Which of 11 crystals of three elements has a density of 4.1 g/cm³, within 0.3 g/cm³? We calculate the density for one candidate at a time, using PBEsol in the unnamed plane-wave code.

Each candidate comes with a known mean atomic mass, as listed here.

| candidate | structure | mean atomic mass (u) |
|---|---|---|
| AlCuRu2 | Heusler | 73.17 |
| GaIn3P4 | P3m1 | 67.26 |
| TiPbS3 | cubic perovskite | 70.25 |
| Hf3GeO8 | Cmmm | 61.34 |
| In6BSb7 | R3 | 110.86 |
| Pd6SiGe2 | P-62m | 90.21 |
| LiAlO2 | P4_12_12 | 16.48 |
| GaHO2 | Pnma | 25.68 |
| Si2N2O | Cmc2_1 | 20.04 |
| BaPbO3 | R3m | 78.51 |
| SrCaF4 | P4/mmm | 33.95 |

Earlier results for crystals of three elements show that those with a higher mean atomic mass mostly have a higher density. We use this to guide the choice. First in line is LiAlO2. The calculated density is 2.6 g/cm³. The value is below the target. We therefore choose SrCaF4, which has a higher mean atomic mass of 33.95 u, and obtain 3.9 g/cm³. That is close enough to 4.1 g/cm³, and the search ends with this crystal.